In this part we want to find which of 15 films with (11-20) faces has a surface energy of 2.689 J/m², within 0.100 J/m². The surface energy is calculated for one candidate at a time with PBEsol in Quantum ESPRESSO.

Earlier calculations give us the mean nearest-neighbour distance of each candidate, listed in the following table.

```
candidate,crystal structure,film,mean nearest-neighbour distance (Å)
Hf2Ti2C3N(11-20),R-3m,4.7 Å,2.1375
ZrMoP2(11-20),P-6m2,8.2 Å,2.4374
MgZn3HgS5(11-20),R3m,5.8 Å,2.3021
HfWN2(11-20),P-6m2,7.3 Å,2.1073
NbMoN2(11-20),P-6m2,5.9 Å,2.0636
GaInSb2(11-20),P3m1,6.7 Å,2.6843
In2SbP(11-20),R3m,8.8 Å,2.6029
In2NiCu2Au(11-20),P3m1,8.8 Å,2.5825
ZnCdO2(11-20),P3m1,5.1 Å,1.9552
NiSe(11-20),R3m,14.8 Å,2.3262
ScAlN2(11-20),R-3m,6.1 Å,1.9367
ScNbC2(11-20),R-3m,7.9 Å,2.1536
NaCrSe2(11-20),R-3m,5.6 Å,2.5594
In5As2P3(11-20),R3m,8.4 Å,2.5436
Cd2Hg2Te3Se(11-20),P3m1,11.3 Å,2.7214
```

To pick candidates, we used a trend from earlier results for films with (11-20) faces. There, a larger mean nearest-neighbour distance mostly comes with a lower surface energy.

First we calculated NiSe(11-20): 0.702 J/m².

This is lower than we want, so we went to ScAlN2(11-20), whose mean nearest-neighbour distance of 1.9367 Å is smaller. We get 2.659 J/m².

This crystal fits the target of 2.689 J/m², and the search ends after two runs.